## Adjusting pressure to reach a target minimum direct gap in ZrO2 (fluorite)

The aim is to find the pressure at which the minimum direct gap of ZrO2 (fluorite) reaches 3.824 eV, within 0.004 eV, using PBE calculations in VASP. The available settings are 0, 1.5, 3 and 6 GPa, and runs at settings in between are not possible.

The first run, at 0 GPa, gives 3.737 eV.

Too low at the extreme setting means the remaining settings are all on one side. The next run uses 1.5 GPa and returns 3.759 eV.

The linear estimate through the last two points is about 5.9 GPa. At 6 GPa, the nearest setting available, the result is 3.823 eV.

Being within the tolerance, this result concludes the search.